To establish the biaxial strain in the (0001) plane that gives Nb3Br8 (R-3m) a volume per atom of 24.802 Å³ (tolerance 0.060 Å³), a series of PBE+D3(BJ) calculations was performed with VASP. Runs are available at -1, 0, +1 and +2 % and at no other settings.

The first calculation, at 0 %, gave 25.153 Å³. It is known that stretching a crystal usually gives it more volume. With the current value too high, the search moved to -1 %, where the result was 24.771 Å³. With this value inside the tolerance, the search was concluded.